Among 12 crystals of space group P3m1 that contain sulfur, the one with a linear thermal expansion coefficient at 300 K of 6.55 ×10⁻⁶/K, within 0.10 ×10⁻⁶/K, is sought. The linear thermal expansion coefficient at 300 K is calculated for one candidate at a time with PBEsol in VASP 6.6.1.

The candidates are listed below together with their Debye temperature, taken from earlier calculations.

| candidate | elastic Debye temperature (K) |
|---|---|
| LuCuS2 | 301.76 |
| CdHgSeS | 168.78 |
| Cd2SeS | 195.92 |
| Cd2HgS3 | 197.34 |
| Mg2TeS | 232.24 |
| MgZn2TeS2 | 281.88 |
| Cd2HgTeS2 | 169.05 |
| MgCd2TeS2 | 207.49 |
| MgCdSeS | 225.68 |
| Zn2CdTeS2 | 250.30 |
| Zn2CdS3 | 294.47 |
| Zn2SeS | 305.00 |

In earlier results for crystals of space group P3m1 that contain sulfur, the Debye temperature and the linear thermal expansion coefficient at 300 K mostly increase together. This relation, limited to crystals of space group P3m1 that contain sulfur, served as a guide in the search. For Cd2SeS, the first candidate, the linear thermal expansion coefficient at 300 K is calculated to be 3.51 ×10⁻⁶/K. This result is too low, so a crystal with a higher Debye temperature is taken next: Zn2CdTeS2, with a Debye temperature of 250.30 K. It gives 6.50 ×10⁻⁶/K. As this value lies within the tolerance of the target, the search among the crystals was concluded with this candidate.